This search covers 12 films with (100) faces. The goal is an electron affinity of 1.44 eV, within 0.20 eV. Candidates are calculated one at a time with SCAN in VASP. The atomic positions and cells had already been relaxed with PBEsol.

We start from known values. The table shows the band gap of each candidate, taken from earlier calculations.

| candidate | crystal structure | film | band gap (eV) |
|---|---|---|---|
| RbLiSe(100) | P4/nmm | 11.4 Å | 2.6 |
| Sc2GeTe4(100) | I-4m2 | 8.7 Å | 0.6 |
| GeSnO4(100) | Cmmm | 12.9 Å | 1.1 |
| SiGeSn2O8(100) | Cmm2 | 9.6 Å | 1.3 |
| Zr3S2O4(100) | – | 8 Å, S at the surface | 1.7 |
| GaInSeS(100) | Pmn2_1 | 7.7 Å | 1.4 |
| Ga3Sb2As(100) | I-4m2 | 8.5 Å | 0.5 |
| Al2O3(100) | C2/m | 11.5 Å | 5.1 |
| Al3Sb2P(100) | Cmc2_1 | 12.5 Å | 1.4 |
| Bi2SO2(100) | I4/mmm | 3.8 Å | 1.8 |
| CsCNO(100) | Pnma | 11.7 Å | 5.0 |
| LiBiTeSe(100) | Pmn2_1 | 8.9 Å | 0.6 |

Earlier results for films with (100) faces show a trend. Those with a larger band gap mostly have a smaller electron affinity. We use this to choose the next candidate.

Ga3Sb2As(100) is calculated first. Its electron affinity is 4.16 eV. This is too high. So we pick a crystal with a larger band gap: RbLiSe(100), with 2.6 eV. It gives 1.53 eV. The value agrees with 1.44 eV within the tolerance. So this crystal is the one we wanted.